How I picked one of the crystals with the rock-salt structure for its Young's modulus

I wanted to find, among 12 crystals with the rock-salt structure, one with a Young's modulus of 83 GPa give or take 6 GPa. Each candidate was calculated in turn with MACE-MPA-0 in MACE. From earlier calculations I already had the volume per atom of each candidate:

```
candidate,volume per atom (Å³)
AuS,18.3
MgSe,20.8
NbC,11.4
LaBi,37.2
LaP,27.8
MgS,17.7
CrN,8.7
NaBr,27.6
NbP,15.2
GeTe,27.1
GaP,16.8
BiSb,32.5
```

Earlier results for crystals with the rock-salt structure suggest that the Young's modulus is mostly lower when the volume per atom is larger. That guided my choice.

1. First I calculated MgSe and got 103 GPa.
2. This is too high, so a crystal with a larger volume per atom is next: GeTe, with 27.1 Å³. It gives 79 GPa.

So this crystal is the answer, after two runs.